One by one, 11 crystals that contain aluminium can be calculated with PBEsol in the unnamed code. The question is which of them has a maximum zone-centre phonon frequency without LO shift of 449 cm⁻¹, within 20 cm⁻¹.

The table shows the volume per atom for every candidate, taken from earlier calculations.

| candidate | volume per atom (Å³) |
|---|---|
| Al2PN (R-3m) | 11.8 |
| Al2GaInO6 (P-6m2) | 10.9 |
| Al4CoNi2Ir (Pmmm) | 12.1 |
| TaNbAl2 (Heusler) | 16.4 |
| AlGa2In2Sb5 (R3m) | 31.1 |
| AlGa2SbN2 (Imm2) | 17.1 |
| Al4CoNi2Rh (Pmmm) | 12.0 |
| AlN (zinc blende) | 10.5 |
| Mg2TaAlO6 (Fm-3m) | 10.8 |
| Al2InP2N (P3m1) | 18.5 |
| Ti2TaAl5 (P4/mmm) | 15.8 |

Within crystals that contain aluminium, earlier results link a larger volume per atom to a lower maximum zone-centre phonon frequency without LO shift in most cases. That link steers the choice.

The search starts with AlN, whose maximum zone-centre phonon frequency without LO shift turns out to be 648 cm⁻¹. Since the result is too high, the search turns to Ti2TaAl5, whose volume per atom is larger at 15.8 Å³. Its result is 336 cm⁻¹. The last two results, taken along a straight line, suggest a volume per atom of about 13.9 Å³. Among the remaining candidates, Al4CoNi2Ir with 12.1 Å³ lies closest. Its result is 438 cm⁻¹. This crystal meets the target, and the search stops here.